The question was which of 14 crystals that contain magnesium has an onset of strong absorption of 3.0 eV, within 0.1 eV. We calculated the onset of strong absorption for one candidate at a time with mBJ in VASP. We did not relax the structures again. They had been relaxed earlier with HSE06. The table below lists the band gap of each candidate, taken from earlier calculations.

| candidate | structure | band gap (eV) |
|---|---|---|
| Mg3ZnSe2S2 | Pm | 3.7 |
| Mg3ZnS4 | P-43m | 4.5 |
| MgBe3Ge4P8 | C2 | 1.7 |
| Mg4GaInAg2S8 | Amm2 | 3.0 |
| Mg5HgO6 | P-6m2 | 0.9 |
| Mg5CdO6 | P-6m2 | 3.4 |
| Mg3ZnSe4 | P-43m | 3.5 |
| Mg2InAgS4 | I-42m | 2.8 |
| Mg3BN3 | P4/mmm | 1.3 |
| MgSe | zinc blende | 4.0 |
| MgSiO3 | R-3 | 8.2 |
| MgGeP2 | I-42d | 2.3 |
| Mg3ZnSe2S2 | Cmm2 | 3.8 |
| MgBeGe2P4 | I-4 | 2.0 |

For crystals that contain magnesium, earlier results indicated that the onset of strong absorption is mostly higher where the band gap is larger. The choice was guided by this.

The search began with MgSe. Its onset of strong absorption was 5.0 eV.

This was too high, so a crystal with a smaller band gap came next: MgBe3Ge4P8, whose band gap is 1.7 eV. It gave 3.1 eV.

This was the crystal we were looking for, so the search ended after two runs.